## Worked exercise: finding the share of Ga replaced by In that gives GaCuO2 (R-3m) a chosen Debye temperature

Our target is a Debye temperature of 421.9 K for GaCuO2 (R-3m), with a tolerance of 7.0 K. The quantity to vary is the share of Ga replaced by In. Calculations are done with PBEsol in VASP. The allowed settings are 0, 33.3, 66.7 and 100 %, and no others.

Step 1: run at 66.7 %. The value is 377.7 K. The result is below the target. To learn which way the value moves, we run at 33.3 %. This gives 422.3 K.

The result agrees with the target 421.9 K within the tolerance. We stop after two runs. A finer estimate by interpolation puts exactly 421.9 K at about 33.6 %.